The volume per atom was to come to 15.94 Å³, within 0.50 Å³, for one of 8 crystals of space group Amm2. The candidates were calculated singly with PBE in VASP 6.6.1.

Known values of the mean atomic mass for the candidates were as follows:

| candidate | mean atomic mass (u) |
|---|---|
| Ba8Bi2AsP | 135.2 |
| Ta2WMo3 | 138.9 |
| Zr3HfSi8 | 56.4 |
| Ga2In2SbAs3 | 89.5 |
| Sc2V3Si3 | 40.9 |
| Si2Ge3C3 | 38.8 |
| PrCoSb | 107.2 |
| Li4SiSnSb4 | 66.2 |

Previous results for crystals of space group Amm2 indicated that the volume per atom mostly rose with the mean atomic mass, those with a higher mean atomic mass having a larger volume per atom. The search followed this.

1. First, Ga2In2SbAs3 was calculated: 28.26 Å³.
2. The value was above the target. A lower mean atomic mass was needed, and Si2Ge3C3, at 38.8 u, gave 14.68 Å³.
3. A linear estimate from the last two results pointed to a mean atomic mass of about 43.5 u. The nearest remaining candidate was Sc2V3Si3 (40.9 u), which gave 15.30 Å³.
4. Being too low, the result pointed to a higher mean atomic mass. Zr3HfSi8 (56.4 u) was calculated next and gave 16.70 Å³.

Across four runs, the best result was 15.30 Å³, obtained for Sc2V3Si3. The results and the rule guiding the search indicated that the wanted crystal should have a mean atomic mass between 40.9 u and 56.4 u. Since no untried candidate lay in that range, the search was ended there.